At which share of Si replaced by Cu does CoSi2 (fluorite) reach a lattice parameter a of 5.534 Å, within 0.010 Å? MACE-MPA-0 calculations in MACE 0.3.16 answer this. Runs are possible only at 0, 12.5, 62.5, 87.5 and 100 %.

The run at 62.5 % comes out at 5.439 Å. The value falls short of the target. A second run at 0 %, to find the direction, gives 5.379 Å. The last step led away from the target. The other side, at 87.5 %, gives 5.539 Å. The result is close enough to 5.534 Å, so the search is complete after three runs.